## The mean nearest-neighbour distance of Ga2AgSbS5 (single layer) as a function of biaxial strain in its plane

Using VASP with PBEsol+D3(BJ), we search for the biaxial strain in its plane giving Ga2AgSbS5 (single layer) a mean nearest-neighbour distance of 2.3675 Å, within 0.0006 Å. The available settings are -1, 0, +1 and +2 %, and runs are limited to these.

Starting at 0 %, the calculation yields 2.3717 Å.

It is known that stretching a crystal usually moves its atoms apart. As the current value is too high, the search moves to -1 % and obtains 2.3679 Å. The target of 2.3675 Å is thus met within the tolerance after two runs.